Pressure and the mean nearest-neighbour distance of SnGeSiC (Pmm2)

This section determines the pressure at which SnGeSiC (Pmm2) has a mean nearest-neighbour distance of 2.086 Å, within 0.004 Å, using PBEsol in SIESTA. Calculations can only be run at 0, 5, 10 and 15 GPa.

Starting at 10 GPa, the calculation yields 2.066 Å. So far the value is too low. Since pressure usually brings the atoms closer together, the next setting lies on the side that corrects this, and 5 GPa gives 2.089 Å. The target of 2.086 Å is met within the tolerance, and no further runs are needed.